**Choosing the share of Sn replaced by In at which Ge2Sn2C (Cm) attains a required lattice parameter b**

We want the share of Sn replaced by In at which Ge2Sn2C (Cm) has a lattice parameter b of 3.87 Å, within 0.01 Å. To find it, runs are made with PBE in the unnamed plane-wave code. Only the settings 0, 8.33, 12.5 and 25 % are available for calculation.

The first run, at 8.33 %, gives 3.89 Å. This is above the target. With only one result, the direction is not yet known, so a second run at 0 % is needed. It yields 3.95 Å. From the last two runs, a linear estimate places the target near 11.1 %. The run at 12.5 %, the nearest available, yields 3.87 Å. Since this is close enough to 3.87 Å, the search ends at this point.